For Zn3CdSeS3 (R3m), the biaxial strain in the (0001) plane is sought that brings the band gap to 1.216 eV, within 0.010 eV, using PBEsol calculations in Quantum ESPRESSO. Calculations are available only at 0, +1, +2 and +3 %.

Run one, at +1 %: 1.315 eV. Above the target, and with one run the way to go is unclear. The run at 0 % gives 1.418 eV. A straight line through the last two runs reaches the target at about +2.0 %. The nearest available setting, +2 %, gives 1.215 eV. This is within the tolerance, so the search ends.